Finding the thickness of a film with (111) faces that gives Ni (fcc) a chosen density of states near the Fermi level

The aim here is to find the thickness of a film with (111) faces at which the density of states near the Fermi level of Ni (fcc) reaches 1.82 states/eV per atom, to within 0.01 states/eV per atom. This was done with calculations using PBE in GPAW. Before these calculations, the structures were relaxed using a different method, PBEsol. For this part of the report, the only settings that could be modelled were 4, 6, 8 and 10 Å.

A first run was made at 10 Å, and the result is 1.67 states/eV per atom. The first run used the setting at one end of the available range, and the value it gave was too low. This meant that only the settings on one side of it were left to try, so the next run used 6 Å, which gave 1.79 states/eV per atom.

This is closer but still short of the target, so I moved further in the same direction to 4 Å, which gives 1.82 states/eV per atom. This lies close enough to the target of 1.82 states/eV per atom, and the search was therefore stopped after three runs.